Pressure as a control parameter for the minimum direct gap of C4S3Cl4 (P-1)

We want to find the pressure at which C4S3Cl4 (P-1) has a minimum direct gap of 2.21 eV, to within 0.01 eV. The calculations are done with r2SCAN+rVV10 in VASP 6.6.1. We took the crystal structures from an earlier relaxation with HSE06+D3. Keep in mind that calculations are possible at 0, 1, 2 and 3 GPa and at no other settings.

We start at 0 GPa and obtain 2.30 eV. Because the opening run was made at an extreme setting and already gave a value that is too high, the search can only move in one direction. We continue with 1 GPa, which yields 2.21 eV. That is close enough to the target, and no further run is needed.